## Search among crystals of three elements for a target band gap

One candidate at a time, the band gap of 11 crystals of three elements is calculated with LDA in GPAW 26.7.0 until one comes to 2.6 eV, within 0.1 eV. Earlier calculations give the mean nearest-neighbour distance of each candidate:

```
candidate  structure  mean nearest-neighbour distance (Å)
TiBeSi      P6_3/mmc                                 2.27
BaTiO3          P4mm                                 2.08
InCuS           Cmme                                 2.30
Cd2SeS        Pmn2_1                                 2.51
NaBiO3           R3c                                 2.10
PbSnS2          R-3m                                 2.86
ZrTiO4          Cmmm                                 1.97
Si2GeN4          R3m                                 1.84
Al3InSb4       P-43m                                 2.66
Cu3Au3Sb2       Pmm2                                 2.61
Al6CuAg       P4/mmm                                 2.73
```

For crystals of three elements, previous results link a larger mean nearest-neighbour distance to a smaller band gap in most cases, which informs the next choice. First calculated: Cd2SeS, at 0.6 eV. The value is below the target, so Si2GeN4 comes next. Its mean nearest-neighbour distance, 1.84 Å, is smaller, and its result is 2.5 eV. This is the crystal that was looked for, after two runs.